Using PBEsol in VASP 6.6.1, we calculated the formation energy of one candidate at a time, looking among 12 crystals that contain zinc for a value of -1.444 eV/atom within 0.050 eV/atom.

From earlier calculations, the mean nearest-neighbour distance was available for all candidates, as shown here.

\begin{tabular}{lr}
\hline
candidate & mean nearest-neighbour distance (Å) \\
\hline
ZnNiTe2 (P-3m1) & 2.657 \\
ZnH2SO5 (P-1) & 1.388 \\
ZnFeTe2 (Pmmm) & 2.763 \\
Zr2Zn (I4/mmm) & 2.886 \\
ZnSe (zinc blende) & 2.441 \\
MgZn3S4 (Cm) & 2.334 \\
LuZnSn (half-Heusler) & 2.784 \\
Zn2CdHg3Se6 (P3m1) & 2.552 \\
Zn3N2O8 (P2\_1/c) & 1.521 \\
MgZn5O6 (P31m) & 1.972 \\
Mg3Zn5CdSe9 (P31m) & 2.476 \\
Y6ZnGaC2 (Fm-3m) & 2.606 \\
\hline
\end{tabular}

For crystals that contain zinc, earlier results indicated that a larger mean nearest-neighbour distance mostly went with a higher formation energy. We used this to choose among the candidates.

1. The first candidate was Zn2CdHg3Se6, whose formation energy came out as -0.381 eV/atom.
2. The last value exceeded the target, so Zn3N2O8, with its smaller mean nearest-neighbour distance of 1.521 Å, was calculated next, giving -0.665 eV/atom.
3. Since the last result was too high, a candidate with a smaller mean nearest-neighbour distance was taken. For ZnH2SO5 (1.388 Å), -1.420 eV/atom was obtained.

This crystal fell within the tolerance, so the search was complete after three runs.